Using CP2K with optB88-vdW, we search for the strain along [110] under uniaxial stress at which the volume per atom of BAs (zinc blende) equals 13.95 Å³, allowing 0.01 Å³. Runs can be performed at -2.25, -1.5, -0.75 and 0 %, but not at any intermediate setting.

At -0.75 %, the first result is 14.03 Å³. Because stretching a crystal usually gives it more volume, a value that is too high points toward -1.5 %. That run gives 13.95 Å³. That result meets the target of 13.95 Å³ within the tolerance, and we stop after two runs.